Picking a crystal from sheets that contain tin by its minimum direct gap

Calculations with PBEsol in GPAW, one candidate at a time, are used to find which of 14 sheets that contain tin has a minimum direct gap of 2.46 eV, allowing 0.07 eV. The table below gathers the mean nearest-neighbour distance of each candidate, taken from earlier calculations.

```
candidate    mean nearest-neighbour distance (Å)
Hf2PtSnS8                                 2.4815
SnBiSbSe4                                 2.8697
CdSnBi2S6                                 2.5529
Ge5SnSe3S3                                2.4640
Sn2Pb2P2IBr                               2.7138
SnI2                                      3.1630
SnPbTe2                                   2.9328
MgGeSn2O4                                 2.0258
CdSnO2                                    2.1912
SnPbSeS                                   2.6542
ZnGeSn2O4                                 2.0107
HfMoSnS6                                  2.4500
ZnSnO2                                    2.0483
BaSn3O4                                   2.1862
```

The choice is guided by a trend seen in earlier results for sheets that contain tin: those with a larger mean nearest-neighbour distance mostly have a smaller minimum direct gap. First in line is BaSn3O4, with a calculated minimum direct gap of 1.86 eV. Being too low, the result points towards a smaller mean nearest-neighbour distance, so ZnGeSn2O4 is tried next. Its mean nearest-neighbour distance is 2.0107 Å, and it yields 2.51 eV. The result sits close enough to the target to settle the matter, and the search ends with this crystal after two runs.